**Screening of crystals that contain sodium for a set band gap**

Which of 13 crystals that contain sodium has a band gap of 10.65 eV, within 0.40 eV? The band gap is calculated with G0W0@PBE in VASP 6.6.1, one candidate at a time. PBEsol was used beforehand to relax the crystal structures. For every candidate, the mean atomic mass is known in advance:

| candidate | structure | mean atomic mass (u) |
|---|---|---|
| Na3AsSe4 | I-43m | 57.5 |
| NaCl | rock salt | 29.2 |
| NaNbO3 | R-3 | 32.8 |
| NaNbN2 | R-3m | 36.0 |
| NaYS2 | R-3m | 44.0 |
| NaAsF6 | R-3 | 26.5 |
| Cs2NaInCl6 | Fm-3m | 61.6 |
| Na2PtH6 | Fm-3m | 27.5 |
| NaPF6 | R-3 | 21.0 |
| NaIF2 | R-3m | 47.0 |
| Na3Cl2F | I4/mmm | 26.5 |
| NaNbO3 | P4/mbm | 32.8 |
| NaSr2ClO6 | Fm-3m | 33.0 |

Among crystals that contain sodium, a higher mean atomic mass has mostly gone with a smaller band gap in earlier results. The search uses this as a guide.

The search begins with NaIF2, which gives 5.59 eV. Too low. Next comes Na2PtH6, whose mean atomic mass is lower at 27.5 u, and it gives 5.68 eV. Since the result is too low, NaPF6 is chosen for its lower mean atomic mass (21.0 u). It gives 12.47 eV. Since the result is too high, NaAsF6 is chosen for its higher mean atomic mass (26.5 u). It gives 10.47 eV. Here the result falls within the tolerance, identifying this crystal as the one looked for.